## Tuning the uniaxial stress of ZrO2 (Pca2_1) by strain along [001] under uniaxial stress

Search for the strain along [001] under uniaxial stress that brings the uniaxial stress of ZrO2 (Pca2_1) to -2.29 GPa, within 0.50 GPa, using MACE-MPA-0 calculations in MACE 0.3.16. The available settings are -1.6, -0.8, +0.8 and +1.6 %. No runs are possible between or beyond them.

The first calculation, at -1.6 %, comes out at -5.15 GPa. -0.8 % next, because the value is too low and more stretching needs more tensile stress. Result: -2.57 GPa. That meets the target of -2.29 GPa within tolerance. No further runs needed.